Selecting films that contain silicon by their work function

Among 11 films that contain silicon, we searched for one with a work function of 4.2 eV to within 0.1 eV. Each candidate was calculated in turn with r2SCAN as implemented in VASP.

The mean nearest-neighbour distance of each candidate is known from earlier calculations and is listed below.

| candidate | crystal structure | film | mean nearest-neighbour distance (Å) |
|---|---|---|---|
| Hf2SiC(100) | Imm2 | 7.7 Å | 2.18 |
| ZrCuSiP(100) | P4/nmm | 5.3 Å | 2.43 |
| Si2GeC5(010) | Cm | 4.5 Å | 1.64 |
| Ta2NbSi6(001) | C222 | 19.7 Å | 2.58 |
| NiRuSi2(100) | P2_1 | 13.7 Å | 2.34 |
| LaSi(001) | Pnma | 6.0 Å | 2.71 |
| TiTaSi2(11-20) | R-3m | 5.4 Å | 2.49 |
| BaPtSi3(100) | I4mm | 6.6 Å | 2.62 |
| NiPtSi2(010) | Pmc2_1 | 17.3 Å | 2.32 |
| ZrSi(001) | Pnma | 7.9 Å | 2.56 |
| FeSi(001) | P2_13 | 6.6 Å | 2.31 |

For films that contain silicon, earlier results indicate that the work function is mostly smaller where the mean nearest-neighbour distance is larger. The choice of candidates follows this trend.

For the first candidate, BaPtSi3(100), the work function came out as 3.6 eV. The value was too low. The next candidate, NiRuSi2(100), has a smaller mean nearest-neighbour distance of 2.34 Å, and it gave 4.4 eV. A linear estimate from the last two results places the target near a mean nearest-neighbour distance of 2.41 Å. The closest remaining candidate is ZrCuSiP(100) (2.43 Å), which gave 4.7 eV. For ZrCuSiP(100), the result went in the wrong direction. The mean nearest-neighbour distance alone therefore does not settle the outcome. Since the value was above the target, we chose a crystal with a larger mean nearest-neighbour distance. The choice was Ta2NbSi6(001), at 2.58 Å, which gave 4.2 eV. It is therefore the crystal that was looked for. The search required four runs.